## Search of crystals that contain palladium for a set value of transverse speed of sound

The aim is to find which of 9 crystals that contain palladium has a transverse speed of sound of 2.98 km/s, to within 0.02 km/s. The transverse speed of sound is calculated with PET-OMat-S in UPET, one candidate at a time.

Previous calculations give the volume per atom for each of the candidates. These values are set out in the table that follows.

```
candidate	structure	volume per atom (Å³)
Co5Pd	Amm2	11.676
CoNi2PdSi8	Cm	13.800
Mg2Pd	P6_222	19.246
Ni3Pd2RuSi3	Amm2	12.563
Ni3PdSi8	Pm-3m	14.057
Co3PdGe4	Pm	14.097
Mn2CoPd	P4/mmm	13.472
Pd5Pt3	I4/mmm	15.344
Ni2Pd	I4/mmm	12.393
```

For crystals that contain palladium, previous results indicate that the volume per atom and the transverse speed of sound tend to move in opposite directions, a larger volume per atom mostly accompanying a lower transverse speed of sound. The next candidate is chosen with this in mind. First, Mg2Pd is calculated, giving a transverse speed of sound of 2.36 km/s. Too low, so the search moves to a smaller volume per atom. Pd5Pt3, at 15.344 Å³, yields 1.75 km/s. This goes against the rule of thumb: Pd5Pt3 lies further from the target, showing that volume per atom is not the whole story. The search goes on. Since the result falls short of the target, Co5Pd is chosen next for its smaller volume per atom of 11.676 Å³. Its value is 2.97 km/s. The crystal sought has therefore been found, after three runs.